### Adjusting the biaxial strain in the (001) plane to obtain a chosen in-plane stress for Ca2Mg2ScHfGe4 (Amm2)

This part of the report searches for the biaxial strain in the (001) plane that gives Ca2Mg2ScHfGe4 (Amm2) an in-plane stress of 2.506 GPa, within 0.200 GPa, based on calculations with PET-MAD-S 1.6 in UPET. Only the settings -1.6, -0.8, +0.8 and +1.6 % were available for the runs.

Starting at -1.6 %, the calculation returns -2.455 GPa. Physics gives a clear hint here: more stretching needs more tensile stress. With the value too low, the next setting to try was +0.8 %, and it produced 1.239 GPa. A linear estimate from the last two runs puts the target near +1.62 %, so I chose the nearest available setting, +1.6 %, where the result is 2.373 GPa. Since this result lies within the tolerance, the search was complete after three runs.